# Finding the share of Si replaced by Sn at which Si3Ge3N8 (P-6) reaches a given lattice parameter a

The question is at which share of Si replaced by Sn the lattice parameter a of Si3Ge3N8 (P-6) reaches 8.435 Å, within 0.030 Å. I answered it with PBEsol calculations in the unnamed code. Settings other than 0, 33.3, 66.7 and 100 % cannot be run.

I started at 33.3 %, which gives 8.071 Å. The value lies below the target. To learn which way to go, a second run was made at 66.7 %, giving 8.124 Å.

Still short of the target in the right direction. A run at 100 %, further on, gives 8.414 Å. At 100 % the result, 8.414 Å, meets the target of 8.435 Å. That took three runs.